The aim is to identify, among 8 crystals of space group Pc, a crystal whose formation energy is −0.3373 eV/atom to within 0.0040 eV/atom. Candidates are calculated one after another with rev-vdW-DF2 using Quantum ESPRESSO.

Listed below is the mean atomic mass of each candidate, which is known beforehand.

| candidate | mean atomic mass (u) |
|---|---|
| GeSnSeS | 76 |
| Pd2TeSe3 | 96 |
| Pd2SeS3 | 65 |
| PdPtTeSe3 | 111 |
| Pd2Se3S | 80 |
| Ge4TeSeS2 | 70 |
| PdPtSe2S2 | 87 |
| Ge4Se3S | 70 |

In earlier results for crystals of space group Pc, the formation energy was mostly higher when the mean atomic mass was higher. This tendency is used to select among the candidates.

For Pd2Se3S, the first crystal calculated, the formation energy is −0.2737 eV/atom. As the result exceeds the target, the next candidate should have a lower mean atomic mass. Pd2SeS3, with 65 u, yields −0.3367 eV/atom. With this result the target of −0.3373 eV/atom is met within the tolerance, and this crystal is therefore the answer.